# Searching among crystals of three elements for a crystal with a chosen effective electron mass

Among 11 crystals of three elements, one with an effective electron mass of 0.18 mₑ within 0.03 mₑ is sought. The calculations use LDA in VASP 6.6.1, one candidate at a time. The crystal structures used here had been relaxed beforehand with r2SCAN. Listed here is minimum direct gap for the candidates, as found in earlier calculations.

```
candidate        minimum direct gap (eV)
RbAsF6 (R-3)                       5.522
MgZn4O5 (I-4m2)                    1.038
GeC3O8 (C2)                        4.259
SiGeO4 (Fmmm)                      4.060
Hf3Si3N8 (R3)                      2.641
Si5GeN8 (I-4)                      3.813
Pb2SeS (P3m1)                      1.117
Al4GeO8 (C2/m)                     4.032
ScIn5N6 (P3m1)                     0.304
B2PN (R3m)                         1.539
InCu7O4 (C2/m)                     0.590
```

Guiding the choice is a rule from earlier results for crystals of three elements: a larger minimum direct gap mostly comes with a larger effective electron mass. For the first candidate, B2PN, the effective electron mass comes out at 0.40 mₑ. Since the result is above the target, ScIn5N6 is chosen next for its smaller minimum direct gap of 0.304 eV. Its result is 0.07 mₑ. Next, InCu7O4 is chosen, since its minimum direct gap of 0.590 eV lies nearest to the 0.716 eV given by a straight line through the last two results. It gives 0.18 mₑ. Being within the tolerance, this crystal concludes the search.